# In search of the right biaxial strain in the (001) plane: the volume per atom of SiO2 (rutile)

Calculations with PBEsol, performed in Quantum ESPRESSO, are used to locate the biaxial strain in the (001) plane at which SiO2 (rutile) has a volume per atom of 7.773 Å³, within 0.010 Å³. Within this study, a crystal can be computed at -0.8, 0, +0.8 and +1.6 % only.

At 0 %, the starting point, the calculation returns 7.864 Å³.

It is well established that stretching a crystal usually gives it more volume. As the current result was too high, the setting -0.8 % was the sensible next choice, and it returned 7.772 Å³. This meets the target within the tolerance, and two runs were needed in all.